Which of 10 films that contain oxygen has an ionisation energy of 6.75 eV, to within 0.10 eV? To answer this, the ionisation energy is calculated for individual candidates in turn, using PBE+D3(BJ) in GPAW. The geometries were taken from an earlier relaxation with PBEsol. The table below lists the band gap of each candidate, as known from earlier calculations.

```json
[
  {"candidate": "MgSiO3(100)", "crystal structure": "C2/m", "film": "20.7 Å", "band gap (eV)": 3.370},
  {"candidate": "Sb2PClO(100)", "crystal structure": "P4/nmm", "film": "3.9 Å", "band gap (eV)": 0.810},
  {"candidate": "SrCaO2(11-20)", "crystal structure": "P-6m2", "film": "5.1 Å", "band gap (eV)": 0.796},
  {"candidate": "GeO2(001)", "crystal structure": "rutile", "film": "11.6 Å", "band gap (eV)": 0.533},
  {"candidate": "C5S2O8(0001)", "crystal structure": "–", "film": "8 Å, S at the surface", "band gap (eV)": 2.525},
  {"candidate": "Si2SeO3(0001)", "crystal structure": "–", "film": "7 Å, Se at the surface", "band gap (eV)": 2.403},
  {"candidate": "Se2C5O8(0001)", "crystal structure": "–", "film": "8 Å, Se at the surface", "band gap (eV)": 1.508},
  {"candidate": "SiO2(001)", "crystal structure": "P4_12_12", "film": "7.0 Å", "band gap (eV)": 3.642},
  {"candidate": "SiCO4(110)", "crystal structure": "C222_1", "film": "13.3 Å", "band gap (eV)": 2.869},
  {"candidate": "GaInO3(100)", "crystal structure": "C2/m", "film": "12.7 Å", "band gap (eV)": 1.781}
]
```

The selection relies on a trend seen in earlier results for films that contain oxygen: those with a larger band gap mostly have a higher ionisation energy.

A first calculation, for SiCO4(110), gives 8.14 eV. To lower the result, the next crystal has a smaller band gap: GaInO3(100), at 1.781 eV. Its calculation gives 6.76 eV. The crystal sought has thus been found after two runs.